Which of 13 crystals that contain magnesium has an elastic constant C11 of 46.3 GPa, within 10.0 GPa? To answer this, the elastic constant C11 is computed for each candidate in turn, with PBEsol in VASP 6.6.1. Values of formation energy from earlier calculations are available for all candidates and are given below.

| candidate | formation energy (eV/atom) |
|---|---|
| LuMgNO (P4/mmm) | -2.260 |
| SrMgSe2 (R-3m) | -1.620 |
| KMgF3 (cubic perovskite) | -3.321 |
| MgZn2TeS2 (P3m1) | -0.821 |
| Na2Mg2CS (P4mm) | -0.222 |
| MgHfO3 (R32) | -3.274 |
| Mg2GeO4 (I-42d) | -2.380 |
| Mg2Zn2CdTe5 (I-4m2) | -0.549 |
| La3Mg (Cu3Au type) | -0.024 |
| Cs3MgCl5 (I4/mcm) | -2.008 |
| CaMg2BiP (P3m1) | -0.711 |
| MgHf2ZnO6 (R3) | -2.990 |
| RbMgSb (P4/nmm) | -0.582 |

Among crystals that contain magnesium, earlier calculations indicate that those with a higher formation energy generally have a lower elastic constant C11, and the selection was made on this basis.

The search begins with MgZn2TeS2, which gives 99.2 GPa. The result lies above the target, so Na2Mg2CS, whose formation energy is higher at -0.222 eV/atom, is calculated next. It yields 103.7 GPa. The calculation for Na2Mg2CS moved the result away from the target, in contradiction to the rule of thumb. The formation energy alone does not decide the outcome, and further candidates are calculated. To lower the result, a candidate with a higher formation energy is selected: La3Mg (-0.024 eV/atom), giving 54.0 GPa. This crystal is therefore the one sought.